# Screening crystals that contain iodine for a target electronic permittivity

I want to find which of the 11 crystals that contain iodine reaches an electronic permittivity of 4.38, within 0.08. To answer this I calculate one candidate at a time with PBE in VASP.

For each candidate, the band gap is known from earlier calculations:

\begin{tabular}{lrr}
\hline
candidate & structure & band gap (eV) \\
\hline
Cs3Sb2I9 & P-3m1 & 1.55 \\
AgI & zinc blende & 1.34 \\
K2IBr & P4/mmm & 3.12 \\
CsTlIBr & P4/mmm & 2.84 \\
Rb2TeI6 & Fm-3m & 1.32 \\
BaI2 & fluorite & 3.60 \\
LaI3 & P6\_3/m & 2.20 \\
AgIO3 & P6\_3 & 2.26 \\
BaIF & P4/nmm & 4.03 \\
CsInI2 & P-3m1 & 2.35 \\
Cs4IBr3 & Im-3m & 3.98 \\
\hline
\end{tabular}

Earlier results for crystals that contain iodine show that those with a larger band gap mostly have a lower electronic permittivity. This relation guides the choice among the candidates. The first candidate is AgI, with an electronic permittivity of 5.09. Above the target, so next comes LaI3, whose band gap is larger at 2.20 eV. It gives 5.38. With LaI3 the result moved away from the target. So band gap alone does not settle it, and I continue. Since the result is above the target, I picked a crystal with a larger band gap: K2IBr, at 3.12 eV. It gives 3.03. The straight line through the last two results meets the target near a band gap of 2.59 eV, so I ran CsInI2, whose band gap of 2.35 eV is the closest left. It gives 3.92. From the last two runs, a straight line reaches the target at a band gap of about 1.95 eV. I took AgIO3 (2.26 eV), the nearest one left, and got 4.42. That is within tolerance of the target, so this is the crystal the search was for.